# A search over share of F replaced by Cl for a given volume per atom in AlF3 (ReO3 type)

We want to find the share of F replaced by Cl at which AlF3 (ReO3 type) has a volume per atom of 24.6 Å³, within 0.7 Å³. The runs are done with r2SCAN, using VASP 6.6.1. It is worth stating the constraint explicitly: the only settings available for runs are 0, 16.7, 50, 83.3 and 100 %.

The first run, at 0 %, gives 11.6 Å³. The first run used a setting at one end of the available range, and its value came out too low. Only settings on one side remain, so the next run uses 50 %. It gives 17.2 Å³. We are closer, though not yet there. Continuing to 100 %, we find 25.0 Å³. That meets the tolerance, and we can stop after three runs.